The task in this entry is to find the pressure at which the lattice parameter c of Ta3Nb3C2N4 (Cm) comes to 7.601 Å, with a tolerance of 0.004 Å. I use PET-MAD-S 1.6 in UPET 0.3.1. Calculations can be done at 0, 2.5, 5 and 7.5 GPa and at no other settings.

I start at 2.5 GPa and obtain 7.580 Å. The value so far is too low. Since pressure usually shortens the lattice parameters, I move to 0 GPa, which gives 7.604 Å. This meets the target of 7.601 Å within the tolerance, so no further run is needed.